**How to pick, from elemental crystals, a crystal with a chosen net spin moment per atom**

Using LDA in FLEUR, we calculate the net spin moment per atom of one candidate at a time, looking among 13 elemental crystals for one that gives 1.96 μB within 0.20 μB. The structures used here were relaxed beforehand with PBEsol, another method. Before we start, it helps to look at the density of states near the Fermi level of each candidate, which is known from earlier calculations.

```json
[
  {"candidate": "Co (bcc)", "DOS within 0.2 eV of the Fermi level (states/eV per atom)": 1.59},
  {"candidate": "Fe (bcc)", "DOS within 0.2 eV of the Fermi level (states/eV per atom)": 1.02},
  {"candidate": "Gd (hcp)", "DOS within 0.2 eV of the Fermi level (states/eV per atom)": 2.56},
  {"candidate": "Tb (hcp)", "DOS within 0.2 eV of the Fermi level (states/eV per atom)": 8.22},
  {"candidate": "Gd (bcc)", "DOS within 0.2 eV of the Fermi level (states/eV per atom)": 2.70},
  {"candidate": "Nd (bcc)", "DOS within 0.2 eV of the Fermi level (states/eV per atom)": 7.84},
  {"candidate": "Nd (hcp)", "DOS within 0.2 eV of the Fermi level (states/eV per atom)": 9.12},
  {"candidate": "Co (Fd-3m)", "DOS within 0.2 eV of the Fermi level (states/eV per atom)": 1.45},
  {"candidate": "Pr (hcp)", "DOS within 0.2 eV of the Fermi level (states/eV per atom)": 6.18},
  {"candidate": "Ni (I4/mmm)", "DOS within 0.2 eV of the Fermi level (states/eV per atom)": 1.60},
  {"candidate": "Co (P6_3/mmc)", "DOS within 0.2 eV of the Fermi level (states/eV per atom)": 0.99},
  {"candidate": "Nd (fcc)", "DOS within 0.2 eV of the Fermi level (states/eV per atom)": 8.90},
  {"candidate": "Sm (hcp)", "DOS within 0.2 eV of the Fermi level (states/eV per atom)": 11.73}
]
```

When we look at earlier results for elemental crystals, a higher density of states near the Fermi level tends to go with a larger net spin moment per atom. That gives us a sensible way to choose.

To begin, we take Nd (bcc), which gives 3.93 μB.

Too high. The next candidate should have a lower density of states near the Fermi level, so we take Pr, at 6.18 states/eV per atom, and get 1.82 μB.

This lies within the tolerance, so the search ends with this crystal.